We're looking among 15 crystals that contain tin for one with a minimum direct gap of 0.9 eV, give or take 0.2 eV. Each candidate is calculated with HSE06@PBE in GPAW, one after the other. Just so it's clear, the relaxation of the structures was done earlier, with PBEsol.

Here's the mean atomic mass of each candidate, known before we start.

```
candidate,structure,mean atomic mass (u)
ZrSnPb2O6,P4/mmm,72.03
Si2SnO6,C2,30.10
PtSnS,P2_13,115.28
Si2GeSn3N8,C2,42.64
Ba3Sn4PbO12,Pmm2,64.30
HfSnO4,Pnc2,60.20
MgSnN2,R-3m,42.76
Si2SnO6,C222,30.10
SnCS4,C2/m,43.16
Tl2SnPbIBr5,Pmmm,126.11
ZrSi2SnO8,Immm,32.84
SiSnC2,P-4m2,42.70
Hf3Sn3N8,R-3m,71.69
Ge2SnO6,C2/c,40.00
Cs2Sn2I3Br3,Cmmm,112.37
```

Among crystals that contain tin, a higher mean atomic mass has mostly gone with a smaller minimum direct gap in earlier results, so we can use the mean atomic mass as a guide.

We start with Si2SnO6 (C222), and its minimum direct gap comes out at 5.1 eV. The value is above the target, so we move to PtSnS, with its higher mean atomic mass of 115.28 u. It gives 1.3 eV. A linear estimate from the last two results points to a mean atomic mass of roughly 124.25 u. So we take Tl2SnPbIBr5, whose mean atomic mass is 126.11 u, and get 0.9 eV. This is close enough to the target of 0.9 eV, so the search can stop with this crystal.